We look for the pressure that brings the density of AgCl (rock salt) to 5.823 g/cm³, allowing a deviation of 0.010 g/cm³. Each run uses PET-OMat-S+D3(BJ) in UPET 0.3.1. The available settings are 0, 0.5, 1, 1.5 and 2 GPa, and no other values can be run.

At 0 GPa, the first calculation gives 5.709 g/cm³.

The value so far is too low. Since pressure raises the density, the next setting to try is 0.5 GPa, which gives 5.766 g/cm³.

A linear estimate based on the last two runs gives about 1.00 GPa. Running at the nearest setting, 1 GPa, yields 5.823 g/cm³.

That result is close enough to 5.823 g/cm³, and the search stops after three runs.

The runs described so far are summarised in the following table, in the order they were made.

| pressure (GPa) | density (g/cm³) |
|---|---|
| 0 | 5.709 |
| 0.5 | 5.766 |
| 1 | 5.823 |